Using PBEsol+D3(BJ)+U in VASP, I searched for the biaxial strain in the (001) plane at which ZnCdTe2 (P-4m2) has a maximum zone-centre phonon frequency without LO shift of 178.5 cm⁻¹, within 0.5 cm⁻¹. Runs were only possible at 0, +1.2, +2.4 and +3.6 %, so the answer is limited to those points.

Starting at +1.2 %, the result is 182.0 cm⁻¹. That is too high, and one run doesn't show which way to go, so the second run is at +2.4 %. It gives 178.8 cm⁻¹. With that, the target is met within tolerance and no further runs are needed.